# Looking through crystals with the wurtzite structure for a given c-axis lattice thermal conductivity at 300 K

Among 15 crystals with the wurtzite structure, we want the one that reaches a c-axis lattice thermal conductivity at 300 K of 253.7 W/(m K), within 10.0 W/(m K). We compute the c-axis lattice thermal conductivity at 300 K with PET-OMat-S in UPET, one crystal after another.

The table below collects the Debye temperature of each candidate, as earlier calculations give it.

```
candidate  elastic Debye temperature (K)
CdSe                                 186
MgS                                  348
AlP                                  539
BP                                  1050
InN                                  381
ZnS                                  360
ZnTe                                 211
ZnSe                                 266
AlN                                  930
InSb                                 189
GaSb                                 242
SiC                                 1146
GaAs                                 314
MgTe                                 185
ZnO                                  409
```

For crystals with the wurtzite structure, earlier results tell us something useful: when the Debye temperature is higher, the c-axis lattice thermal conductivity at 300 K is mostly higher too. So we let the Debye temperature steer the search.

1. We start with AlP, and its c-axis lattice thermal conductivity at 300 K comes out at 76.4 W/(m K).
2. That lands too low. We choose BP, which has a higher Debye temperature of 1050 K, and get 317.7 W/(m K).
3. A straight line through the last two results puts the target at a Debye temperature of about 914 K. Of the crystals left, AlN comes nearest, at 930 K, and gives 253.2 W/(m K).

So this is the crystal we are looking for, and we stop after three runs.